The aim is to find, among 10 antimony-doped crystals, one with a change in volume per atom of 3.4 %, within a tolerance of 0.1 %. The calculations use LDA in VASP and are done one candidate at a time. We already have the distance to the site's neighbours of every candidate from earlier calculations. These values are:

| candidate | crystal structure | defect | mean distance to neighbours (Å) |
|---|---|---|---|
| SiGe3Sn2 | P3m1 | Sb-doped, cell of 24 atoms | 2.65 |
| Mg4Se3S | R3m | Sb-doped, cell of 32 atoms | 2.72 |
| ZnCdSeS | P3m1 | Sb-doped, −1.5% biaxial strain in the (0001) plane, cell of 36 atoms | 2.62 |
| SiGeO4 | P-42_1m | Sb-doped, cell of 24 atoms | 2.04 |
| Mg5CdTe6 | C2 | Sb-doped, cell of 36 atoms | 3.02 |
| Si3Ge3N8 | C2 | Sb-doped, cell of 28 atoms | 2.05 |
| MnNiP | P-62m | Sb-doped, cell of 27 atoms | 2.43 |
| MgZnCd4Se6 | Pm | Sb-doped, cell of 24 atoms | 2.70 |
| Si2GeO6 | C2 | Sb-doped, cell of 36 atoms | 1.96 |
| GaIn5As3N3 | P31m | Sb-doped, cell of 36 atoms | 2.68 |

We rely on a trend seen in earlier results for antimony-doped crystals. Those with a larger distance to the site's neighbours mostly have a smaller change in volume per atom. The search begins with Sb-doped ZnCdSeS, and the result is 1.1 %. The value lies below the target. The next candidate, Sb-doped Si3Ge3N8, has a smaller distance to the site's neighbours of 2.05 Å and yields 3.4 %. This crystal is the one the search was for. It took two runs to find it.